Finding a target lattice parameter c among crystals of space group I-4 that contain oxygen

The task is to find, among 9 crystals of space group I-4 that contain oxygen, a crystal with a lattice parameter c of 11.0052 Å, within 0.0400 Å. We calculate the lattice parameter c for one candidate after another, with r2SCAN+D3(BJ)-ATM in the unnamed code.

Below, the candidates are listed with their mean atomic mass, which we know beforehand.

| candidate | mean atomic mass (u) |
|---|---|
| LuYV2O8 | 41.15 |
| YScV2O8 | 30.31 |
| Zr2HfTiO8 | 44.73 |
| ZrHfTiGeO8 | 43.18 |
| HfTiGe2O8 | 41.63 |
| BaCaHfSnO6 | 57.06 |
| YV2AlO8 | 28.81 |
| YV2InO8 | 36.13 |
| YV2GaO8 | 32.38 |

In earlier results for crystals of space group I-4 that contain oxygen, crystals whose mean atomic mass is higher mostly have a lattice parameter c that is smaller. This gives us a reasonable order in which to try the candidates.

We begin with ZrHfTiGeO8, which gives 10.0671 Å. Since the value is too low, the next candidate should have a lower mean atomic mass. We take YV2GaO8, with 32.38 u, which gives 11.0991 Å. A linear estimate gives a mean atomic mass of about 33.36 u. Among the remaining candidates, YV2InO8 comes closest at 36.13 u. It gives 11.0331 Å. That matches the target of 11.0052 Å, so this is the crystal we wanted, and the search is complete after three runs.